**Which of the films that contain lead has the wanted electron affinity?**

To find which of 13 films that contain lead has an electron affinity of 3.11 eV within 0.03 eV, we run PBE calculations in Quantum ESPRESSO 7.5, one candidate at a time. The geometries were taken from an earlier relaxation carried out with PBEsol. From earlier calculations, we have the following values of band gap for the candidates.

| candidate | crystal structure | film | band gap (eV) |
|---|---|---|---|
| BaSn2PbS4(010) | – | 12 Å, Pb at the surface | 1.77 |
| Pb5Te2Se3(110) | C2/m | 8.3 Å | 0.94 |
| Pb3TeSeS(100) | I4mm | 8.7 Å | 0.74 |
| Pb2TeSe(11-20) | R-3m | 4.4 Å | 1.28 |
| PbS(001) | rock salt | 8.9 Å | 0.94 |
| Pb2SeS(100) | Pmn2_1 | 8.6 Å | 1.05 |
| CaPbTe2(11-20) | R-3m | 9.0 Å | 1.43 |
| CaPbTeSe(11-20) | – | 9 Å, Se at the surface | 1.49 |
| Pb3SeS2(10-10) | P-3m1 | 14.6 Å | 0.77 |
| PbCO3(010) | Pnma | 10.3 Å | 3.50 |
| SnPbSeS(11-20) | R3m | 8.4 Å | 0.94 |
| PbSnS2(110) | P4/mmm | 11.7 Å | 1.04 |
| Pb5TeSe4(100) | C2/m | 12.6 Å | 0.68 |

The choice is guided by earlier results for films that contain lead: those whose band gap is larger mostly have an electron affinity that is smaller. The first candidate is CaPbTe2(11-20), with an electron affinity of 3.24 eV. Too high, so a larger band gap is called for. The next choice is BaSn2PbS4(010), at 1.77 eV, and it yields 3.10 eV. So this crystal is the one sought, found in two runs.